Selecting a crystal from the crystals of space group P-6m2 that contain carbon by its density

To find a crystal among 10 crystals of space group P-6m2 that contain carbon with a density of 5.765 g/cm³ (within 0.400 g/cm³), candidates were calculated one after another at the PET-OMat-S level using UPET 0.3.1. Each candidate's mean atomic mass, known in advance, is listed below.

```
candidate  mean atomic mass (u)
HfTaAl3C4                    54
Ti4AlSnC2                    45
Ta3CN2                       97
Li6CS                        11
ScVAlC                       34
KHgCO3F                      46
Ti2CN                        30
ZrHfAl3C4                    44
Ga3InC3                      51
Ta2MoCN2                     83
```

In earlier results for crystals of space group P-6m2 that contain carbon, crystals with a higher mean atomic mass mostly had a higher density as well, which guides the selection here.

The search starts with Li6CS, which yields a density of 1.447 g/cm³. Being too low, this led us to a candidate with a higher mean atomic mass, namely ScVAlC (34 u), for which the calculation gives 3.890 g/cm³. On a linear estimate, the target should be met at a mean atomic mass near 52 u. Ga3InC3, with a mean atomic mass of 51 u, is the nearest of the remaining crystals and gives 5.913 g/cm³. This crystal is therefore the one that was looked for, and the search ends after three runs.